Among 9 crystals of the Cu3Au type, we look for a density of 13.81 g/cm³, to within 0.40 g/cm³, running PBE in VASP 6.6.1 for one candidate after another. Each candidate's mean atomic mass is known in advance and listed below.

| candidate | mean atomic mass (u) |
|---|---|
| Ti3W | 82 |
| Al3Cl | 29 |
| Tl3W | 199 |
| NdP3 | 59 |
| WS3 | 70 |
| NiSe3 | 74 |
| W3Si | 145 |
| Nb3C | 73 |
| BaO3 | 46 |

Guiding the choice is a trend from earlier results for crystals of the Cu3Au type: those with a higher mean atomic mass mostly have a higher density.

For NiSe3, the first candidate, the density is 6.63 g/cm³. Too low. Turning to a higher mean atomic mass, the next candidate is Tl3W (199 u), which gives 14.09 g/cm³. This is the crystal that was looked for. It meets 13.81 g/cm³, and the search needed two runs.